Using the unnamed code with PBE, we determined which share of N replaced by B brings the lattice parameter a of TaNbN2 (Imm2) to 2.965 Å, allowing a deviation of 0.002 Å. Runs are available at 0, 5, 12.5 and 25 % and at no other settings.

The initial setting of 25 % results in 3.006 Å. Since the first run was made at an extreme setting and the value obtained was too high, the remaining settings all lie on one side. Of these, 12.5 % is the next, and it gives 2.981 Å.

From the last two runs, a linear estimate puts the target at approximately 4.5 %. At 5 %, the closest available setting, the value is 2.965 Å. With the target of 2.965 Å now matched within the tolerance, the search ends after three runs.